The effective electron mass of crystals that contain silicon and the search for a target value

Goal: an effective electron mass of 0.18 mₑ ± 0.02 mₑ among 14 crystals that contain silicon. Candidates are calculated one by one (GLLB-SC, GPAW). Each structure was first relaxed with HSE06.

The table lists the band gap of every candidate, as known from earlier calculations.

| candidate | structure | band gap (eV) |
|---|---|---|
| Mg2SiSnAs4 | I-4 | 2.172 |
| SiO2 | P6_3/mmc | 10.178 |
| Cd2Si2SbAs3 | C2 | 0.920 |
| SiSnPb2P4 | I-4 | 0.489 |
| ZnSiP2 | P-4m2 | 1.574 |
| Ga2SiSe | I-42d | 1.863 |
| SiGe2Sn3N8 | Cm | 1.814 |
| SiO2 | C222_1 | 10.109 |
| Cd2SiSnP4 | I-4 | 2.175 |
| SiGeO4 | I-4 | 8.549 |
| Cd4SiGeO8 | P2/m | 2.433 |
| Cd2Si2Sb3As | C2 | 0.635 |
| CdSiSbAs | I2_12_12_1 | 0.600 |
| MgSiO3 | R-3 | 10.022 |

In earlier results for crystals that contain silicon, band gaps and effective electron masses mostly rise together, a larger band gap going with a larger effective electron mass. This guides the choice. Start with CdSiSbAs: 0.05 mₑ. The result is too low. Cd4SiGeO8, with the larger band gap of 2.433 eV, follows and gives 0.24 mₑ. A straight line through the last two results puts the target at a band gap of about 1.854 eV. Nearest among those left is Ga2SiSe (1.863 eV), which gives 0.20 mₑ. This crystal is therefore the answer, found after three runs.